Sought: one of 12 crystals that contain aluminium with a formation energy of −1.04 eV/atom, within 0.04 eV/atom. Candidates are calculated one at a time with r2SCAN in the unnamed code. The mean nearest-neighbour distance of each candidate, known from earlier calculations, is listed below.

| candidate | mean nearest-neighbour distance (Å) |
|---|---|
| Zn2AlAgSe2S2 (Fmm2) | 2.355 |
| Al4Ni3Rh (P4/mmm) | 2.489 |
| AlMo3 (Cu3Au type) | 2.794 |
| ScTaVAlO8 (I-4) | 1.843 |
| Ti3Al2MoN2 (P3m1) | 2.255 |
| HfZn3AlGa2 (C2/c) | 2.746 |
| AlGa2Sb2As (Imm2) | 2.530 |
| CaAl4As4Se (R3m) | 2.491 |
| LiAl2Rh (Heusler) | 2.595 |
| AlGa3As3N (P3m1) | 2.263 |
| Ti2AlPt (P3m1) | 2.699 |
| Al4PN3 (P3m1) | 1.943 |

The choice is guided by earlier results for crystals that contain aluminium: a larger mean nearest-neighbour distance usually comes with a higher formation energy.

1. For ScTaVAlO8, the first candidate, the formation energy is −2.98 eV/atom.
2. The value lies below the target, so LiAl2Rh is chosen for its larger mean nearest-neighbour distance, 2.595 Å. It yields −0.75 eV/atom.
3. Following a linear estimate, the target should lie at a mean nearest-neighbour distance of about 2.497 Å. No remaining crystal is closer to this than CaAl4As4Se, at 2.491 Å. Its result is −0.83 eV/atom.
4. The last two results, joined by a straight line, suggest a mean nearest-neighbour distance of about 2.218 Å. The nearest candidate still available is Ti3Al2MoN2 at 2.255 Å. It gives −1.05 eV/atom.

This is within the tolerance, and the search stops at this crystal after four runs.